Calculations with LDA in CP2K are used to find the biaxial strain in the (0001) plane at which Si3Ge3N8 (R3) has a volume per atom of 10.447 Å³, to within 0.020 Å³. At settings other than 0, +0.75, +1.5 and +2.25 %, no runs could be done.

The search begins at +2.25 %, and the result there is 10.492 Å³. Up to this point the value was too high. It is known that stretching a crystal usually gives it more volume, so the search moved to +0.75 % and obtained 10.249 Å³. The target lies between the results at +0.75 % and +2.25 %, so the next run is at +1.5 %, between them. It gives 10.370 Å³. The neighbouring settings +1.5 % and +2.25 % gave results on either side of 10.447 Å³, but neither came within the tolerance. The closer of the two was +2.25 %, with 10.492 Å³. A straight line between the two results reaches 10.447 Å³ at about +1.97 %.